This section finds the strain along [0001] under uniaxial stress at which TaMoN2 (P3m1) has a volume per atom of 10.208 Å³, within 0.005 Å³. The runs use PBEsol in VASP. The calculations cover only the settings -1, -0.5, 0, +0.5 and +1 %.

Starting at 0 %, the value is 10.235 Å³.

The result so far is too high. Since stretching a crystal usually gives it more volume, the next setting is −0.5 %. It gives 10.211 Å³.

This meets the target of 10.208 Å³ within the tolerance. The search is complete.